Aim: among 9 crystals that contain selenium, find one with a cohesive energy of 5.75 eV/atom, within 0.10 eV/atom. Candidates are calculated one by one with PBEsol in the unnamed plane-wave code. Each candidate's mean atomic mass is already available:

| candidate | structure | mean atomic mass (u) |
|---|---|---|
| SnSe | Cmcm | 98.8 |
| WSe2 | P-6m2 | 113.9 |
| SnSeS | P3m1 | 76.6 |
| InSe | P-6m2 | 96.9 |
| WSeS | P-3m1 | 98.3 |
| CdSe | Fm-3m | 95.7 |
| ZnSe | F-43m | 72.2 |
| MoSeS | P-3m1 | 69.0 |
| TaSe2 | P-3m1 | 113.0 |

Guide for the search: in crystals that contain selenium, earlier results pair a higher mean atomic mass mostly with a higher cohesive energy. For MoSeS, calculated first, the result is 5.33 eV/atom. Since the value is below the target, ZnSe follows, with its higher mean atomic mass of 72.2 u. It gives 2.97 eV/atom. The value for ZnSe went the wrong way. The mean atomic mass is evidently not the only factor. Being below the target, this result points to a crystal with a higher mean atomic mass. TaSe2, whose mean atomic mass is 113.0 u, gives 5.81 eV/atom. The target was 5.75 eV/atom, and this crystal meets it. Search stopped after three runs.